# A target effective electron mass among crystals of space group C2/m

We look for an effective electron mass of 0.29 mₑ, within 0.02 mₑ, among 8 crystals of space group C2/m. One crystal is calculated at a time. The method is optB86b-vdW, and the program is VASP. Geometries were taken from a PBEsol relaxation done beforehand. Previously calculated values of the minimum direct gap are shown below. Each row is one candidate.

\begin{tabular}{lr}
\hline
candidate & minimum direct gap (eV) \\
\hline
Ba2SiGeF12 & 6.16 \\
ScInO3 & 3.04 \\
Mg5Zn2O7 & 3.49 \\
Ba2GeSnF12 & 5.36 \\
InBiO3 & 1.98 \\
GaInO3 & 1.49 \\
Mg5Cd2O7 & 2.53 \\
Mg5Sn2O7 & 1.38 \\
\hline
\end{tabular}

Candidates are chosen with one trend in mind. In earlier results for crystals of space group C2/m, those with a larger minimum direct gap mostly show a larger effective electron mass.

Candidate one is Ba2GeSnF12. Its calculated effective electron mass is 0.71 mₑ.

This is too high. So a crystal with a smaller minimum direct gap is next: Mg5Cd2O7, with 2.53 eV. It gives 0.29 mₑ.

The target is met by Mg5Cd2O7, with 0.29 mₑ, after two runs.